The following question is considered: which of 12 crystals that contain lithium has a basal-plane thermal expansion coefficient at 300 K of 8.86 ×10⁻⁶/K, within 0.90 ×10⁻⁶/K? The basal-plane thermal expansion coefficient at 300 K is obtained with PBEsol in Quantum ESPRESSO, one candidate after another. For each candidate, the Debye temperature has already been calculated. The values are given below.

```
candidate  structure  elastic Debye temperature (K)
LiTaO3        P6_322                          594.6
KLiSe         P4/nmm                          272.9
LiRhO2          R-3m                          450.2
LiBeSb        P4/nmm                          295.6
NaLiSe        P4/nmm                          316.5
LiNbO3          P6_3                          656.4
LiBeAs        P4/nmm                          439.1
RbLiS         P4/nmm                          274.4
CsLiSe        P4/nmm                          188.3
KLiTe         P4/nmm                          210.4
LiNbO2      P6_3/mmc                          675.5
LiIO3           P6_3                          337.8
```

The choice is guided by a trend seen in earlier results for crystals that contain lithium: among them, a higher Debye temperature mostly goes with a smaller basal-plane thermal expansion coefficient at 300 K. A value of 16.59 ×10⁻⁶/K results for LiBeAs, the first candidate. To lower the result, a crystal with a higher Debye temperature is required, and LiTaO3, with 594.6 K, is selected. It gives 9.23 ×10⁻⁶/K. The target of 8.86 ×10⁻⁶/K is met within the tolerance, and the search among the crystals ends here.